The target is a volume per atom of 9.42 Å³ for Mg3ZnO4 (C2/m), with a tolerance of 0.02 Å³. The setting varied is biaxial strain in the (001) plane. Each run is a PBEsol calculation in VASP. The settings that can be computed are -3.6, -2.4, -1.2 and 0 %.

At -2.4 %, the first result is 9.14 Å³. The last result was too low. The choice of the next setting follows from the fact that stretching a crystal usually gives it more volume. That setting is -1.2 %. It yields 9.28 Å³. By a straight line through the last two results, the target lies at about 0.0 %. 0 % is the nearest setting that can be used. It gives 9.43 Å³. This is within the tolerance of the target. The search ends.